# Screening crystals of space group Cmc2_1 by maximum zone-centre phonon frequency without LO shift

Which of these 11 crystals of space group Cmc2_1 has a maximum zone-centre phonon frequency without LO shift of 891.2 cm⁻¹, within 20.0 cm⁻¹? I calculate the maximum zone-centre phonon frequency without LO shift one candidate at a time, with SevenNet-l3i5 in SevenNet.

Known volumes per atom of the candidates, from earlier calculations:

```json
[
  {"candidate": "Si5Sn", "volume per atom (Å³)": 24.16},
  {"candidate": "Ga4CO4", "volume per atom (Å³)": 14.16},
  {"candidate": "CuGeO2", "volume per atom (Å³)": 12.27},
  {"candidate": "B2SbN3", "volume per atom (Å³)": 9.90},
  {"candidate": "Cu2SiS3", "volume per atom (Å³)": 17.79},
  {"candidate": "Ca2Nb2O7", "volume per atom (Å³)": 13.57},
  {"candidate": "La2Si2O7", "volume per atom (Å³)": 11.66},
  {"candidate": "TiTaO4", "volume per atom (Å³)": 12.61},
  {"candidate": "La2Hf2O7", "volume per atom (Å³)": 14.81},
  {"candidate": "ScTaO4", "volume per atom (Å³)": 13.10},
  {"candidate": "LuTaO4", "volume per atom (Å³)": 13.40}
]
```

Among crystals of space group Cmc2_1, a larger volume per atom has mostly gone with a lower maximum zone-centre phonon frequency without LO shift in earlier results. This guides my choice.

First candidate: Ca2Nb2O7. Result: 854.0 cm⁻¹.

Below target. The next choice is TiTaO4, with a smaller volume per atom of 12.61 Å³, giving 891.5 cm⁻¹.

That is the crystal sought. I needed two runs to find it.